# Finding a suitable density of states near the Fermi level among films with (010) faces

The task is to find, among 8 films with (010) faces, a crystal whose density of states near the Fermi level is 0.37 states/eV per atom, to within 0.01 states/eV per atom. Each candidate is calculated in turn with LDA in CP2K. The following table shows the mean nearest-neighbour distance of the candidates, as found in earlier calculations.

```
candidate       crystal structure                    film  mean nearest-neighbour distance (Å)
Ni2SiGe(010)               P2_1/m                  10.1 Å                                2.245
Ti5Cu2Si3(010)                  –  9 Å, Cu at the surface                                2.428
Ag3CO3(010)                     –   9 Å, C at the surface                                1.782
TiSi(010)                       –  9 Å, Si at the surface                                2.428
Ag3NO3(010)                     –   9 Å, N at the surface                                2.001
ZrTe(010)                    Pnma                   7.5 Å                                2.786
TiGe2(010)                   Fddd                   4.3 Å                                2.576
VCrAs2(010)                Pmc2_1                  18.5 Å                                2.353
```

Among films with (010) faces, earlier results show a general pattern: where the mean nearest-neighbour distance is larger, the density of states near the Fermi level is mostly higher as well. This helps guide the search. Our first choice is ZrTe(010), and its density of states near the Fermi level turns out to be 0.70 states/eV per atom. This is above the target. A smaller mean nearest-neighbour distance should help. Ni2SiGe(010) has a mean nearest-neighbour distance of 2.245 Å, and its result is 0.37 states/eV per atom. This crystal therefore meets the target, and the search stops after two runs.